Problem: for HfO2 (P2_1/c), which share of Hf replaced by Zr brings the lattice parameter c to 5.4153 Å within 0.0040 Å? Each trial is a MACE-MPA-0 calculation in MACE. We may compute the crystal at 0, 25, 50, 75 and 100 % and at no other setting.

Run 1, at 100 %, gives 5.4358 Å. Result of the first run: too high, at the end of the range. Hence the search continues on the one remaining side, with 50 %, which gives 5.3961 Å. By a straight line through the last two runs, the target lies at about 74 %. Running 75 %, the closest available, yields 5.4164 Å. This matches 5.4153 Å within the tolerance, which ends the search.